Question: which of 12 crystals of two elements reaches a mean nearest-neighbour distance of 2.62 Å, within 0.02 Å? I answer it one calculation at a time, with OFR2 in VASP 6.6.1.

I already have the mean atomic mass for each candidate. It is listed here:

```
candidate           mean atomic mass (u)
Ta7Ir (Pm-3)                      182.36
MoP (WC type)                      63.46
MgSe (zinc blende)                 51.64
NiSn (NiAs type)                   88.70
Ti2V (Cmcm)                        48.89
V3Cu (Pm-3n)                       54.09
HfSe2 (Pca2_1)                    112.14
RuGe (Pnma)                        86.85
HgS (rock salt)                   116.33
Al2Ni (I4/mcm)                     37.55
V2C (CdI2 type)                    37.96
CdO (P6_3/mmc)                     64.20
```

My choice follows earlier results for crystals of two elements, in which the mean nearest-neighbour distance is mostly larger where the mean atomic mass is higher.

First candidate: NiSn. Result: 2.55 Å. That is below the target. Next is HfSe2, with a higher mean atomic mass of 112.14 u. Result: 2.62 Å. That is the crystal sought. I needed two runs to find it.